This page records a search for the biaxial strain in the (001) plane that gives MgZn2O3 (Cm) a strain normal to the plane of −1.9 %, within 0.2 %. All runs were made with rigid-ion Morse in LAMMPS 22 Jul 2025. Runs can be performed at the following settings only: -1.5, -0.75, +0.75 and +1.5 %.

The search is started at +0.75 %, where −0.9 % results. Because a crystal that is stretched in a plane usually gets thinner across it, a value that is too high indicates on which side the next setting should lie. The setting +1.5 % was taken and yielded −1.8 %. Since the tolerance is satisfied, the search stops at this point, after two runs.